The task is to find the share of Se replaced by Te at which Sb4Se3S3 (P2_1/m) has an effective electron mass of 0.261 mₑ, to within 0.006 mₑ. The calculations use PBE+D3(BJ) in VASP. Only the settings 0, 16.7, 66.7, 83.3 and 100 % are available for runs.

At 100 %, the first calculation yields 0.207 mₑ.

The first result, taken at an end of the range, was too low. This leaves only one direction open. Running with 66.7 % gives 0.262 mₑ.

The deviation from the target of 0.261 mₑ is within the tolerance, so no further runs are needed.

The exact value 0.261 mₑ would lie at about 67.3 %, interpolating between the runs.